# How the density of ZrTi3Si3Ge (Pm) responds to biaxial strain in the (001) plane

This search looks for the biaxial strain in the (001) plane that brings the density of ZrTi3Si3Ge (Pm) to 5.17 g/cm³. A deviation of up to 0.01 g/cm³ is accepted. All runs use PBE in VASP. Only the settings -2.25, -1.5, -0.75 and 0 % were available for the runs.

The first run, at 0 %, gives 5.08 g/cm³. The result so far is too low. It is known that stretching a crystal usually lowers its density. The next run therefore uses -0.75 %. It gives 5.12 g/cm³. The last two runs suggest, on a straight line, a setting of about -1.69 %. The closest available choice is -1.5 %, which gives 5.17 g/cm³. This value meets the target of 5.17 g/cm³ within the tolerance. The search is complete.

The following table repeats each run from the text above in sequence.

```json
[
  {"strain (%)": 0, "density (g/cm³)": 5.08},
  {"strain (%)": -0.75, "density (g/cm³)": 5.12},
  {"strain (%)": -1.5, "density (g/cm³)": 5.17}
]
```